**Dependence of the transverse speed of sound of SiO2 (I-42d) on the pressure**

For SiO2 (I-42d), the pressure is varied until the calculated transverse speed of sound equals 3.64 km/s within 0.02 km/s. All runs use PBEsol in Quantum ESPRESSO 7.5. Calculations are available only at the settings 0, 2, 4 and 8 GPa.

The first run, at 8 GPa, gives 3.34 km/s. The result of the first run, made at an end of the range, is too low. Only settings on one side are left, and 2 GPa comes next, giving 3.44 km/s. The last step went in the right direction but not far enough, so the next run is made further on, at 0 GPa. It gives 3.64 km/s. The result falls within the tolerance, which ends the search after three runs.